Selecting from crystals that contain aluminium by formation energy

Sought here is a crystal among 8 crystals that contain aluminium with a formation energy of −1.22 eV/atom, within 0.04 eV/atom. Values come from PET-MAD-S 1.6 in UPET, one candidate at a time.

Known values of the mean nearest-neighbour distance, from earlier calculations, for each candidate:

| candidate | mean nearest-neighbour distance (Å) |
|---|---|
| Al3GaInAs5 (Imm2) | 2.480 |
| AlIn3AsP3 (Pmmm) | 2.646 |
| YSc4AlIn2N8 (C2/m) | 2.229 |
| Al4CuW (I4/mmm) | 2.582 |
| Ti3VAl2N2 (P3m1) | 2.232 |
| Al5InAs6 (Pm) | 2.466 |
| AlGa3PN3 (Cm) | 1.993 |
| Li3Al2Bi2 (C2/m) | 2.809 |

Earlier results for crystals that contain aluminium show that those with a larger mean nearest-neighbour distance mostly have a higher formation energy. This guides the choice.

1. With Al5InAs6 as the starting point, the result is −0.57 eV/atom.
2. Since the result exceeds the target, YSc4AlIn2N8 follows, with a smaller mean nearest-neighbour distance of 2.229 Å, and yields −1.44 eV/atom.
3. From the last two results, a straight line points to a mean nearest-neighbour distance near 2.289 Å. Running Ti3VAl2N2, at 2.232 Å, gives −1.20 eV/atom.

This crystal is the one sought, matching −1.22 eV/atom. The search ends after three runs.